At what share of P replaced by As does AlP (zinc blende) reach a volume per atom of 20.523 Å³, to within 0.100 Å³? Calculations with r2SCAN in VASP 6.6.1 answer this. The set of possible runs is fixed: 0, 25, 50, 75 and 100 %.

The search begins with a run at 50 %, giving 21.628 Å³.

Too high, then, and with one run there is no telling which direction helps. A run at 25 % follows and yields 21.046 Å³.

From a straight line through the last two runs, the target should lie near 3 %. A run at 0 %, the nearest setting on offer, gives 20.485 Å³.

This meets the target of 20.523 Å³ within the tolerance, so no further runs are needed.